Which biaxial strain in the (0001) plane gives K5AgS3 (P-62m) a mean nearest-neighbour distance of 2.880 Å, to within 0.004 Å? This is determined by calculations with PBEsol in VASP. No settings other than -3, -1.5, 0, +1.5 and +3 % can be run.

Run 1, at 0 %: 2.854 Å.

The result so far is too low, and stretching a crystal usually moves its atoms apart. This points to +3 %. Result: 2.890 Å.

A linear estimate from the last two runs puts the target near +2.2 %. The next run is at +1.5 %, the closest setting available, and gives 2.872 Å.

The search ends without a match. Interpolating linearly between +1.5 % and +3 % puts 2.880 Å near +2.2 %, but no available setting lies there. +1.5 % comes closest, at 2.872 Å.